### Tuning the minimum direct gap of ZrHfGe2O8 (I-4) through the biaxial strain in the (100) plane

Using r2SCAN in the unnamed code, we search for the biaxial strain in the (100) plane that gives ZrHfGe2O8 (I-4) a minimum direct gap of 4.817 eV, within 0.006 eV. The calculations used crystal structures that had been relaxed beforehand with PBEsol. At settings other than 0, +0.75, +1.5 and +2.25 %, no runs could be done.

Starting at +2.25 % gives a value of 4.729 eV.

With the first run at the limit of the range and its value too low, only the settings on the far side were left to try. +1.5 % came next and gave 4.790 eV.

This moved toward the target without reaching it, so we go further to 0 %, which gives 4.839 eV.

The last two runs give a linear estimate of about +0.67 %. The nearest setting to this is +0.75 %, where the result is 4.819 eV.

This is within the tolerance, so the search ended after four runs.